We searched 11 crystals of space group C2/m for a band gap of 0.855 eV within 0.200 eV, running HSE06 in VASP on one candidate at a time. All structures had first been relaxed with PBEsol. The table gives the mean atomic mass of each candidate, known in advance.

| candidate | mean atomic mass (u) |
|---|---|
| Ba2LaTaO6 | 69 |
| Bi4PBrO4 | 101 |
| LiO | 11 |
| YAlInN3 | 45 |
| SnPb2TeS2 | 121 |
| BiSbTe3 | 143 |
| Ba2LaNbO6 | 60 |
| Ti4Pb2O9F2 | 46 |
| Ba2LaVO6 | 56 |
| CrAuO2 | 70 |
| Sc3Al2InN6 | 32 |

The choice was guided by earlier results for crystals of space group C2/m: a higher mean atomic mass mostly went with a smaller band gap.

The band gap of CrAuO2, the first candidate, was 2.156 eV.

This was too high, so the next candidate had a higher mean atomic mass: Bi4PBrO4, at 101 u. It gave 0.857 eV.

This was the crystal being looked for, and the search ended there.